Among 12 crystals that contain indium, one with a band gap of 1.06 eV, within 0.08 eV, was sought. Candidates were calculated one after another with PBE+D3 in SIESTA 5.4.2. The crystal structures had been relaxed with PBEsol before these calculations. Each candidate's mean atomic mass was available in advance and is tabulated here.

```
candidate   structure  mean atomic mass (u)
In5SbAs4        I-4m2                 99.55
Ga4InN5          R-3m                 46.37
Ga3InO6            R3                 42.00
AlInCdO4          R3m                 45.46
Ga2InSb2P        Imm2                 88.13
ZnIn2Se4         Aem2                 87.27
Cs2InAgF6       Fm-3m                 60.25
Ga3In2N5          R3m                 50.88
GaInSb2            Cm                107.02
Al2Ga2InP5       Imm2                 46.31
ZnIn2Se4        I-42m                 87.27
Ga5InP6            Cm                 54.11
```

The choice of candidates followed a trend seen in earlier results for crystals that contain indium: where the mean atomic mass was higher, the band gap was mostly smaller.

For In5SbAs4, the first candidate, the result was 0.00 eV. Below target, so the search moved to a lower mean atomic mass: Cs2InAgF6 (60.25 u) gave 2.10 eV. The result lay above the target. The next candidate, Ga2InSb2P, had a higher mean atomic mass (88.13 u) and gave 0.00 eV. The result lay below the target. The next candidate, ZnIn2Se4 (Aem2), had a lower mean atomic mass (87.27 u) and gave 1.03 eV. The match was found here, after four runs.